Calculations with PBE in VASP are used to determine the share of Cl replaced by Br at which the band gap of NaCl (rock salt) equals 4.38 eV, within 0.05 eV. All structures were relaxed with PBEsol before these calculations. Runs can be performed at 0, 25, 50, 75 and 100 %, and at no other setting.

Starting at 50 %, the calculation returns 4.61 eV. Too high so far. The direction cannot be inferred from a single run, so the next run is at 100 %, with a result of 4.21 eV. Linear estimation from the last two runs places the target near 79 %. The closest available setting, 75 %, gives 4.41 eV. The result agrees with the target of 4.38 eV within the tolerance, so no further runs were made.